Finding the thickness of a film with (11-20) faces that gives GaAlP2 (P3m1) a target ionisation energy

This page tracks a search for the thickness of a film with (11-20) faces that brings the ionisation energy of GaAlP2 (P3m1) to 5.842 eV within 0.010 eV, with each run done in VASP at the LDA level. The calculations can only be carried out at 3.8, 5.7, 7.6 and 9.6 Å, so the answer has to come from among these settings.

At 3.8 Å, the first calculation yields 6.043 eV.

Since the extreme setting we began with gave a value that was too high, the search could only proceed in one direction. Running 5.7 Å next gave 5.890 eV.

That moved in the right direction without reaching the target, so we continue to 7.6 Å and get 5.847 eV.

That is close enough to the target of 5.842 eV, and no further runs are needed.